We search for the biaxial strain in the (0001) plane at which the in-plane stress of Pt2SnS6 (P-3m1) reaches 2.06 GPa within 0.40 GPa, using PBE+D3(BJ) calculations in VASP. The available settings are limited to -2, -1, +1 and +2 %.

Our starting point is +2 %, with a result of 3.82 GPa. The current value is too high. Since more stretching needs more tensile stress, the next run uses +1 % and gives 1.96 GPa. This satisfies the tolerance, and the search concludes. Between the runs, exactly 2.06 GPa corresponds to roughly +1.05 %.